This search looks for the share of P replaced by As that brings the density of Fe3NiP2 (Pmn2_1) to 7.602 g/cm³. A deviation of up to 0.030 g/cm³ is accepted. All runs use MACE-MPA-0 in MACE. Only the settings 0, 25, 50 and 75 % were available for the runs.

We begin at 50 %. The result is 7.813 g/cm³.

The result is above the target. With only one point, the direction is unknown. A run at 25 % gives 7.620 g/cm³.

The tolerance is met, and the search stops after two runs.